## Finding the pressure that gives KI (rock salt) a set maximum zone-centre phonon frequency without LO shift

At which pressure does the maximum zone-centre phonon frequency without LO shift of KI (rock salt) come to 151 cm⁻¹? We accept results within 2 cm⁻¹. The calculations use PBEsol in Quantum ESPRESSO. Only the following settings are possible for the runs: 0, 1, 2, 3 and 4 GPa.

We start at 1 GPa. The result is 118 cm⁻¹. This is too low. One run does not show which way to go. So we make a second run at 0 GPa. It gives 102 cm⁻¹.

A linear estimate from the last two runs gives about 3.1 GPa. The closest setting we have is 3 GPa. The run there gives 143 cm⁻¹. The last two runs give a linear estimate of about 3.6 GPa. The nearest available setting is 4 GPa. It gives 152 cm⁻¹. This is within the tolerance, and the search is finished.